We look for the pressure that brings the maximum zone-centre phonon frequency without LO shift of ZnNi2Ge (Heusler) to 237.34 cm⁻¹. A deviation of 0.80 cm⁻¹ is allowed. The method is PBEsol, in VASP 6.6.1. We can run the calculation at 0, 1.5, 3 and 6 GPa only.

Start at 0 GPa. The result is 220.28 cm⁻¹. The first run sat at an end of the range. Its value was too low. So only the settings on one side are left. We try 1.5 GPa next and get 224.60 cm⁻¹. From the last two runs, a straight line puts the target at about 5.9 GPa. The nearest setting is 6 GPa. There we get 236.89 cm⁻¹. This is within the tolerance. The search ends.